Matching a set electron affinity among films with (010) faces

Which of 13 films with (010) faces has an electron affinity of 2.2 eV, within 0.1 eV? The electron affinity is calculated with AM05 in SIESTA 5.4.2, one candidate at a time. The structures used here were relaxed with PBEsol in advance. Known band gap of the candidates, from earlier calculations, is listed below.

| candidate | crystal structure | film | band gap (eV) |
|---|---|---|---|
| YTaO4(010) | P2/c | 16.3 Å | 4.043 |
| SiGe(010) | C2/c | 11.8 Å, H-capped | 0.991 |
| MgSiN2(010) | Pna2_1 | 12.9 Å | 3.152 |
| In3SbP2(010) | Imm2 | 19.4 Å | 0.478 |
| MgSnO2(010) | P2_1/m | 7.0 Å | 1.695 |
| TaNbO5(010) | Cm | 3.8 Å | 2.643 |
| TiPdSi2(010) | Pmc2_1 | 4.8 Å | 0.187 |
| GaInS3(010) | Cc | 13.3 Å | 1.617 |
| HfSnS4(010) | Pc | 18.9 Å | 0.477 |
| CdHg2Te3(010) | Imm2 | 13.8 Å | 0.848 |
| ZrO2(010) | Pnma | 5.1 Å | 3.558 |
| AlGaIn3P5(010) | Cm | 4.0 Å | 1.943 |
| Ba2TaBiO6(010) | C2/m | 12.1 Å | 2.710 |

The choice is guided by earlier results for films with (010) faces: where the band gap is larger, the electron affinity is mostly smaller. ZrO2(010) is run first and yields 2.0 eV. Too low. Next comes Ba2TaBiO6(010), with a smaller band gap of 2.710 eV, giving 2.1 eV. This is the crystal the search was for, and no further candidate is checked.